Here is the question. At which strain along [1-100] under uniaxial stress does the density of TaMoSe2S2 (P-6m2) reach 7.14 g/cm³, within 0.01 g/cm³? We answer it with PBE+D3(BJ) calculations in VASP. There are runs at -1.5, 0, +1.5 and +3 %. Those are the only settings we can use.

At +3 %, the first run gives 7.05 g/cm³. Right now we are too low. From physics, stretching a crystal usually lowers its density. So the next run should use 0 %. That run gives 7.18 g/cm³.

Draw a straight line through the last two runs. It hits the target at about +0.9 %. The nearest setting we can use is +1.5 %, and it gives 7.12 g/cm³. So no available setting meets the target of 7.14 g/cm³. The neighbours 0 % and +1.5 % bracket it. Both results miss the tolerance. The nearer one is +1.5 %, giving 7.12 g/cm³. A linear estimate puts the target at about +1.0 %.

Below is the full list of runs. Each row is one run, in the order it was made.

```json
[
  {"strain (%)": 3, "density (g/cm³)": 7.05},
  {"strain (%)": 0, "density (g/cm³)": 7.18},
  {"strain (%)": 1.5, "density (g/cm³)": 7.12}
]
```